We search 9 crystals that contain niobium for a crystal with an effective hole mass of 0.7 mₑ, accepting deviations up to 0.1 mₑ. Each candidate is calculated separately with LDA in VASP. Earlier calculations provide the minimum direct gap for every candidate, and these values are collected in the table below.

```
candidate,minimum direct gap (eV)
NaNbBi2O6 (P4mm),1.18
TaNbH2O6 (R-3),2.64
Na2TaNbO6 (Amm2),3.71
NaNbAg2S4 (I-42m),0.87
NaLiNb2O6 (R3),3.07
LuScNb2O8 (I-4m2),3.54
Nb2O5 (Pmmn),2.64
Ba2NbBiO6 (Fm-3m),2.04
La3NbO7 (Cmcm),2.99
```

For crystals that contain niobium, earlier results indicate that a larger minimum direct gap mostly comes with a larger effective hole mass, so the next candidate is picked accordingly. The search starts with NaNbBi2O6, whose effective hole mass is calculated to be 1.0 mₑ. The result is above the target, so we continue with NaNbAg2S4, a candidate with a smaller minimum direct gap (0.87 eV), and obtain 0.7 mₑ. That agrees with the target of 0.7 mₑ closely enough, so this is the crystal in question, and the search stops.